The target is a volume per atom of 17.430 Å³ for Au (fcc), with a tolerance of 0.040 Å³. The pressure is varied, and each setting is calculated with PBE in Quantum ESPRESSO. Only the values 0, 2, 4 and 8 GPa can be sampled in the calculations.

A first run at 0 GPa yields 17.915 Å³. The value so far is too high. We know that pressure lowers the volume per atom. The next run therefore used 2 GPa. It gave 17.673 Å³. A linear estimate from the last two runs puts the target near 4.0 GPa. The closest setting is 4 GPa. It gives 17.450 Å³. This value is close enough to the target. The search is complete after three runs.